The question is which biaxial strain in the (001) plane gives Cu3Ag3Sn2 (Pmm2) a volume per atom of 16.08 Å³, allowing a deviation of 0.01 Å³. I answer it with GPAW, at the PBEsol level. Calculations can be done at -1.5, -1, -0.5 and 0 % and at no other settings.

At 0 % the result is 16.14 Å³.

With the value too high at this point, I use the fact that stretching a crystal usually gives it more volume. Accordingly I run -0.5 % next, which gives 16.09 Å³. This meets the target of 16.08 Å³ within the tolerance, so no further run is needed.